The ionisation energy across films with (001) faces: finding a match

Which of 13 films with (001) faces has an ionisation energy of 5.46 eV, give or take 0.10 eV? To answer this, we calculate the ionisation energy of one candidate after another, using r2SCAN in VASP. Earlier calculations already give the band gap for each candidate, as listed in the following table.

| candidate | crystal structure | film | band gap (eV) |
|---|---|---|---|
| BaSe(001) | rock salt | 10.0 Å | 2.40 |
| PbTe(001) | rock salt | 19.3 Å | 1.32 |
| OsS2(001) | Pa-3 | 8.4 Å | 0.81 |
| BiPO4(001) | Cmcm | 14.4 Å | 4.40 |
| ThGeO4(001) | I4_1/a | 14.3 Å | 4.50 |
| BeO(001) | P4_2/mnm | 13.4 Å | 6.24 |
| Rb2CuBr2Cl2(001) | Cmce | 3.6 Å | 1.22 |
| Sb2O3(001) | Pccn | 5.4 Å | 0.82 |
| NaH(001) | rock salt | 16.8 Å | 3.85 |
| CsClO4(001) | F-43m | 12.1 Å | 6.31 |
| CaSO4(001) | Cmcm | 14.0 Å | 6.38 |
| SrHfO3(001) | Pnma | 5.7 Å | 3.70 |
| YAsO4(001) | I4_1/a | 11.1 Å | 4.54 |

Among films with (001) faces, earlier results show that the ionisation energy is mostly higher when the band gap is larger, which gives us a sensible order in which to test the candidates.

We start with CaSO4(001), whose ionisation energy comes out as 7.47 eV. Too high. A crystal with a smaller band gap should bring us closer, so we try SrHfO3(001) with 3.70 eV, which gives 5.45 eV. With this result the search is over, because this crystal is the one being sought.